Matching a required density within crystals of space group I4/mmm that contain molybdenum

We search 13 crystals of space group I4/mmm that contain molybdenum for a density of 5.169 g/cm³ within 0.400 g/cm³, running SevenNet-0 in SevenNet 0.13.0 on one candidate after another.

We have the mean atomic mass for all candidates in advance, as listed here.

| candidate | mean atomic mass (u) |
|---|---|
| Hf2Mo3N5 | 71.5 |
| Al2Mo | 50.0 |
| Nb2Mo3 | 94.7 |
| Mo4N3 | 60.8 |
| Pd8Mo | 105.3 |
| NbMo2 | 94.9 |
| W2Mo | 154.5 |
| W2Mo3 | 131.1 |
| Ta2Mo3 | 129.9 |
| TaW2Mo2 | 148.1 |
| W3Mo2 | 148.7 |
| Sr2MoO4 | 47.9 |
| MoSi2 | 50.7 |

Among crystals of space group I4/mmm that contain molybdenum, those with a higher mean atomic mass mostly have a higher density, according to earlier results. We use this to choose the next candidate.

Starting with Nb2Mo3, we obtain 9.336 g/cm³. That is too high, so the next candidate has a lower mean atomic mass: Al2Mo, at 50.0 u. It gives 5.379 g/cm³. The result lies within the tolerance, so this is the crystal we look for, found after two runs.